Task: find the pressure at which the lattice parameter a of C (diamond) reaches 3.559 Å, within 0.001 Å. Calculations with non-SCC DFTB in DFTB+ 25.1. Runs are available only at 0, 4, 8 and 12 GPa.

Start at 0 GPa. Result: 3.569 Å. The result is too high, and pressure usually shortens the lattice parameters. That points to 4 GPa, which was run next and gives 3.559 Å. The result is close enough to 3.559 Å. Search ends.